Calculations with r2SCAN+D3(BJ) in VASP 6.6.1 determine the pressure at which the lattice parameter a of P4S5 (P2_1/m) comes to 6.11 Å, within 0.01 Å. Runs can be performed at 0, 1, 2 and 3 GPa and at no other setting.

The first run, at 0 GPa, gives 6.36 Å.

So far the value is too high, and pressure usually shortens the lattice parameters. This points to 2 GPa, which gives 6.17 Å.

A linear estimate from the last two runs puts the target near 2.6 GPa. The closest setting available is 3 GPa, which gives 6.11 Å.

The target 6.11 Å is met within the tolerance, which ends the search after three runs.